The task is to find the biaxial strain in the (001) plane at which NbCu3Se4 (P-43m) has an effective electron mass of 1.00 mₑ, to within 0.01 mₑ, using calculations with MS2 in GPAW. Keep in mind that runs are available only at -4.5, -3, -1.5 and 0 %, so the answer has to be one of these values.

As a starting point we take 0 %, and the result is 1.08 mₑ.

Since the first run already sat at an end of the range and came out too high, the search can only move the other way. -1.5 % gives 1.04 mₑ.

A straight line through the last two runs reaches the target at about -3.0 %. The nearest available setting is -3 %, and it gives 1.00 mₑ.

This meets the target of 1.00 mₑ within the tolerance, and the search is complete.